Which of 11 crystals that contain selenium has an effective hole mass of 0.19 mₑ, within 0.02 mₑ? The effective hole mass is calculated for one candidate at a time, with PBEsol in SIESTA.

Each candidate has a known minimum direct gap. These values come from earlier calculations and are listed below.

```json
[
  {"candidate": "Zn3Te2Se (Imm2)", "minimum direct gap (eV)": 1.2},
  {"candidate": "Ge4PbTe3Se2 (Cm)", "minimum direct gap (eV)": 0.3},
  {"candidate": "Zn4TeSe3 (Cm)", "minimum direct gap (eV)": 1.1},
  {"candidate": "GaAuSiSe4 (I-4)", "minimum direct gap (eV)": 1.1},
  {"candidate": "Ga2CdSe4 (I-4)", "minimum direct gap (eV)": 1.4},
  {"candidate": "NaYTeSe (R3m)", "minimum direct gap (eV)": 2.1},
  {"candidate": "Mg5Se2S3 (R3m)", "minimum direct gap (eV)": 2.6},
  {"candidate": "SrAg2Se2 (P-3m1)", "minimum direct gap (eV)": 0.6},
  {"candidate": "MgCd5SeS5 (P3m1)", "minimum direct gap (eV)": 1.1},
  {"candidate": "La2SeO2 (P-3m1)", "minimum direct gap (eV)": 2.7},
  {"candidate": "Mg2Zn3Te3Se2 (R3m)", "minimum direct gap (eV)": 0.8}
]
```

Among crystals that contain selenium, a larger minimum direct gap mostly goes with a larger effective hole mass. Earlier results show this. We use it to pick the next candidate. We start with Ge4PbTe3Se2. The result is 0.08 mₑ. That is too low. So a crystal with a larger minimum direct gap comes next: SrAg2Se2, whose minimum direct gap is 0.6 eV. It gives 0.21 mₑ. That is close enough to 0.19 mₑ. The search ends after two runs.